## Which of the crystals that contain zirconium has the wanted density of states near the Fermi level?

Using PBEsol+SOC in GPAW, we search 10 crystals that contain zirconium for one with a density of states near the Fermi level of 0.40 states/eV per atom, allowing a deviation of 0.03 states/eV per atom. Candidates are calculated one at a time. For the structure relaxation, PBEsol was used, which is not the method behind the values shown here. Before the search begins, the mean atomic mass is known for every candidate. The table lists these values.

| candidate | mean atomic mass (u) |
|---|---|
| Zr3Mo3Si2 (R32) | 77.21 |
| Zr2CN (P-3m1) | 52.12 |
| ZrNi (Cmcm) | 74.96 |
| SrZrZn4Sb4 (P2/m) | 92.74 |
| ZrN (NiAs type) | 52.62 |
| ZrTiSi2 (Pmc2_1) | 48.82 |
| Zr2BC (P-3m1) | 51.32 |
| ZrNb3 (Cmmm) | 92.49 |
| ZrCu2P2 (P-3m1) | 56.05 |
| Zr2PC (P-3m1) | 56.36 |

Among crystals that contain zirconium, earlier results suggest that the density of states near the Fermi level is mostly higher when the mean atomic mass is higher. The search makes use of this trend. For SrZrZn4Sb4, the first candidate, the calculated density of states near the Fermi level is 0.46 states/eV per atom. Since the result is above the target, we look for a lower mean atomic mass. ZrNb3, at 92.49 u, gives 1.59 states/eV per atom. With ZrNb3, the value moved away from the target. The rule of thumb does not hold here, which means the mean atomic mass is not all that counts. We continue. Since the result is above the target, we look for a lower mean atomic mass. ZrTiSi2, at 48.82 u, gives 0.29 states/eV per atom. The linear estimate from the last two results is a mean atomic mass of about 52.52 u. The closest remaining candidate is ZrN, with 52.62 u, and it yields 0.37 states/eV per atom. The search ends here, as this crystal matches what we were looking for.